To find which of 8 crystals of space group Fmmm reaches a volume per atom of 11.9 Å³ (within 0.8 Å³), candidates were run one by one with PET-OMat-S in UPET 0.3.1.

Listed below is the mean atomic mass of each candidate, known in advance.

```
candidate  mean atomic mass (u)
ScAlIn2N4                 44.70
Rb2Pt3S4                  98.27
LaNi2Ge2                  80.31
ZrMoSi                    71.75
InTlAsI                  130.26
Fe3Co2                    57.08
InTlAsBr                 118.51
InTlAsCl                 107.39
```

Within crystals of space group Fmmm, the mean atomic mass and the volume per atom have tended to rise together: those with a higher mean atomic mass mostly have a larger volume per atom. This informs the choice. First up is InTlAsCl, at 29.6 Å³. With the result too high, the search moves to Fe3Co2, whose mean atomic mass is 57.08 u, a lower value. It yields 11.4 Å³. The crystal meets the requirement, so no further candidates are checked. Total: two runs.